Minimum direct gap among crystals that contain oxygen

The candidates are 12 crystals that contain oxygen. The goal is a minimum direct gap of 6.0 eV, within 0.1 eV. We calculate the minimum direct gap of one candidate after another, with HSE06 in VASP. For every candidate, the mean atomic mass is already available:

\begin{tabular}{lr}
\hline
candidate & mean atomic mass (u) \\
\hline
Mg2ZnCdO4 (P3m1) & 36 \\
CaSnO3 (cubic perovskite) & 41 \\
ZrSiO4 (I4\_1/amd) & 31 \\
MgO (wurtzite) & 20 \\
LiTaO3 (R3c) & 47 \\
BaSr3O4 (Pm-3m) & 58 \\
ZrHfTi2O8 (Cmmm) & 41 \\
SbNO (I2\_12\_12\_1) & 51 \\
ZrO2 (Pbcn) & 41 \\
K2CO3 (P6\_3/mcm) & 23 \\
SiPbO4 (F-43m) & 50 \\
Sr3CdO4 (Pm-3m) & 55 \\
\hline
\end{tabular}

The rule for crystals that contain oxygen is simple. A higher mean atomic mass mostly comes with a smaller minimum direct gap. So mean atomic mass guides the search.

1. The calculation for LiTaO3 comes first. It gives a minimum direct gap of 5.3 eV.
2. The result is below the target. We pick a crystal with a lower mean atomic mass. This is ZrHfTi2O8, at 41 u. It gives 3.9 eV.
3. The result for ZrHfTi2O8 moved away from the target. This goes against the rule of thumb. So the mean atomic mass is not all that counts. The search goes on. Since the value falls short of the target, the next candidate should have a lower mean atomic mass. The calculation for K2CO3, whose mean atomic mass is 23 u, gives 6.0 eV.

This is the crystal we were looking for.